Aim: find the shear strain between [110] and [001] at which ZrHfSi2O8 (I-4m2) has an effective hole mass of 2.372 mₑ, within 0.007 mₑ. The runs use PBE in CP2K. We can run at 0, +2.25, +4.5 and +6.75 % and at no other settings.

We begin at +2.25 %, which gives 2.229 mₑ.

The value is below the target. With only one point the direction is unknown, so we try +6.75 %, which gives 2.371 mₑ.

That is within the tolerance of the target, so the search stops here after two runs.